Here's a search for the biaxial strain in the (0001) plane at which In2AsP (R3m) has a mean nearest-neighbour distance of 2.597 Å (tolerance 0.001 Å). All runs are GFN1-xTB, done in tblite. We can only run at -2, -1, 0, +1 and +2 %, which means the closest match among those is the best we can report.

I started at 0 % and got 2.590 Å.

The value so far is too low. Since stretching a crystal usually moves its atoms apart, the next setting to try is +1 %, which gave 2.597 Å. This one is inside the tolerance, which ends the search.